# Screening crystals of space group P-4m2 that contain germanium for a given shear modulus

The aim is to find, among 8 crystals of space group P-4m2 that contain germanium, a crystal with a shear modulus of 39.26 GPa, to within 3.00 GPa. Each candidate is calculated in turn with SevenNet-0 in SevenNet. For each candidate, the mean nearest-neighbour distance is already known from earlier calculations:

| candidate | mean nearest-neighbour distance (Å) |
|---|---|
| ZnGeAs2 | 2.48 |
| Si7Ge | 2.37 |
| SiGeSnPb | 2.68 |
| Ti2NiPtGe2 | 2.49 |
| Zr2Hf2Si3GeO16 | 1.75 |
| Zr2Hf2SiGe3O16 | 1.80 |
| Si3Ge | 2.38 |
| SiGe3 | 2.45 |

For crystals of space group P-4m2 that contain germanium, earlier results show mean nearest-neighbour distance and shear modulus mostly moving in opposite directions: a larger mean nearest-neighbour distance usually means a lower shear modulus. I pick candidates accordingly. The search begins with Zr2Hf2SiGe3O16, with a shear modulus of 81.61 GPa. That is too high, so I turn to a crystal with a larger mean nearest-neighbour distance: Si7Ge, at 2.37 Å. It gives 44.70 GPa. Fitting a straight line to the last two results gives a mean nearest-neighbour distance of about 2.45 Å. The nearest candidate left is SiGe3, at 2.45 Å, which gives 23.69 GPa. Drawing a straight line through the last two points, I expect the target at a mean nearest-neighbour distance of roughly 2.39 Å. I pick Si3Ge (2.38 Å) and get 40.63 GPa. It matches the target of 39.26 GPa, and I stop after four runs.